**Tuning the Debye temperature of SiO2 (rutile) by biaxial strain in the (110) plane**

This section records a search for the biaxial strain in the (110) plane at which the Debye temperature of SiO2 (rutile) equals 1106.17 K to within 3.00 K. All runs used PBEsol in Quantum ESPRESSO 7.5. I can only run the calculation at the following settings: 0, +1, +2 and +3 %.

The first run, at 0 %, gives 1165.55 K.

The first run was at an extreme setting and gave a value that was too high. Only settings on one side of it remain, so I continued with +2 %, which gives 1128.37 K.

A straight line through the two latest runs points to about +3.2 %. The nearest available setting is +3 %, where I obtained 1105.68 K.

I accepted this value, since it lies within the tolerance, and made no further runs.